Find which of 15 crystals of three elements has a refractive index within 0.030 of 2.289. Each candidate is calculated in turn, using PBEsol in VASP.

The following table lists the minimum direct gap for each candidate, taken from earlier calculations.

```
candidate  structure  minimum direct gap (eV)
MgBeO2          P3m1                     4.49
RbLaO2          R-3m                     3.35
Zn3SeS2         Imm2                     1.71
Cs3TaO8        I-42m                     3.35
Sn2SO3          R-3m                     1.84
Zn4SeS3        P-43m                     1.79
TiGeO4       P-42_1m                     1.44
Mg2OsH6        Fm-3m                     3.24
YHO2            Pnma                     4.90
TiGeO3          Amm2                     2.29
Mg3CdO4           Pm                     1.71
K3TaO8         I-42m                     3.32
HfSnS4           I-4                     1.64
GaAl3N4           Pm                     3.45
Al3GaO6           R3                     4.86
```

Among crystals of three elements, a larger minimum direct gap has mostly gone with a lower refractive index in earlier results, and we use this to choose.

Candidate 1 is Zn4SeS3, with a refractive index of 2.527. Too high, so TiGeO3 is tried next, with its larger minimum direct gap of 2.29 eV. Result: 2.615. TiGeO3 does not follow the rule of thumb: its result lies further from the target. Other factors besides the minimum direct gap matter, and we continue. Since the value exceeds the target, we choose a larger minimum direct gap: GaAl3N4 (3.45 eV), which gives 2.199. From the last two results, a straight line places the target at about 3.20 eV in minimum direct gap. We take Mg2OsH6 (3.24 eV) and obtain 2.284. We have found the crystal matching 2.289, after four runs.